### Which biaxial strain in the (11-20) plane brings the density of LiTiS2 (P-3m1) to a set value?

We look for the biaxial strain in the (11-20) plane that brings the density of LiTiS2 (P-3m1) to 3.05 g/cm³, with a tolerance of 0.01 g/cm³. Each run uses PET-MAD-S 1.6 in UPET. For this task, you pick your runs from -0.8, 0, +0.8 and +1.6 % and from nothing else.

The first run, at 0 %, gives 3.12 g/cm³. The current value is too high. From physics we know that stretching a crystal usually lowers its density, so +1.6 % is the sensible next choice. It yields 3.05 g/cm³. With this result the search is complete.